The question is at which strain along [001] under uniaxial stress the band gap of MoO3 (P2_1/m) reaches 1.99 eV, within 0.01 eV. This is answered by calculations with LDA in GPAW. Prior to these calculations, the geometries were relaxed using another method, r2SCAN+rVV10. It should be kept in mind that calculations are possible at -1.5, -0.75, 0, +0.75 and +1.5 % and at no other settings.

Starting at 0 %, the result is 1.94 eV. As the result is too low and the direction is not yet clear from one point, -1.5 % was tried as well. This gives 1.99 eV. That lies within the tolerance, and no further runs were needed.